Selecting from crystals that contain zinc by minimum direct gap

The goal is a minimum direct gap of 2.2 eV, within 0.1 eV. We test 9 crystals that contain zinc one by one, using PBE in ABINIT. We used structures relaxed with PBEsol.

For each candidate, the known mean atomic mass is given below.

| candidate | structure | mean atomic mass (u) |
|---|---|---|
| ScZnAlO4 | R3m | 29 |
| ZnBe3O4 | Amm2 | 20 |
| Sr2ZnN2 | I4/mmm | 54 |
| MgZnCd2S4 | P3m1 | 55 |
| ZnGeO2 | Pmc2_1 | 43 |
| ZnSiO3 | Cm | 28 |
| ZnCdSe2 | P3m1 | 84 |
| CdZnS2 | P-6m2 | 60 |
| ZnS | wurtzite | 49 |

In earlier results for crystals that contain zinc, a smaller minimum direct gap mostly comes with a higher mean atomic mass. Candidates are chosen with this in mind.

1. A first calculation, for MgZnCd2S4, gives 1.6 eV.
2. Below the target, the search moves to a lower mean atomic mass and takes ZnGeO2 (43 u). This gives 2.2 eV.

This is the crystal sought. In total, two runs were made.